Which of 17 crystals of space group Fm-3m has a longitudinal speed of sound of 5.15 km/s, within 0.10 km/s? The longitudinal speed of sound is calculated for one candidate at a time with MACE-MPA-0 in MACE. Before choosing, we collect what is already known. Earlier calculations provide the mean nearest-neighbour distance for each candidate:

```
candidate,mean nearest-neighbour distance (Å)
La2TiCuO6,2.113
Li3In,2.900
Sr2ZnTeO6,2.142
K2TaI6,3.083
SrMgTi2O6,2.109
La2ScAlO6,2.080
Ba2TaGaO6,2.196
Sr6SnPbO2,2.802
K2TaRuO6,2.148
CaLi6Cl8,2.635
Ba2LuNbO6,2.237
K2TaVO6,2.107
Ba2TaAlO6,2.169
Zr6AlSnC2,2.457
BaSrRu2O6,2.178
HfTiPb2O6,2.170
Ba2RuSnO6,2.228
```

To decide which candidate to try, we use what is known about crystals of space group Fm-3m. Earlier results show that those with a larger mean nearest-neighbour distance mostly have a lower longitudinal speed of sound. The first candidate is BaSrRu2O6. Its longitudinal speed of sound comes out as 6.07 km/s. Too high. Following the rule of thumb, we pick Zr6AlSnC2, with a larger mean nearest-neighbour distance of 2.457 Å. The result is 5.84 km/s. To lower the result, we choose a larger mean nearest-neighbour distance. The candidate CaLi6Cl8 (2.635 Å) gives 5.09 km/s. No further crystals need to be checked, because this result is within the tolerance. This crystal is the one that was looked for.